### Adjusting biaxial strain in the (001) plane to obtain a given volume per atom for TiN (rock salt)

For TiN (rock salt), we seek the biaxial strain in the (001) plane that brings the volume per atom to 9.1 Å³, allowing a deviation of 0.1 Å³. The values come from LAMMPS 22 Jul 2025 calculations with MEAM. Calculations are available at -3, -1.5, 0, +1.5 and +3 % and at no other settings.

Starting at 0 % gives a value of 9.5 Å³.

So far the result is too high. It is known that stretching a crystal usually gives it more volume, and this points the search toward -3 %. The value there is 9.1 Å³.

The target of 9.1 Å³ is thereby met within the tolerance, after two runs in all.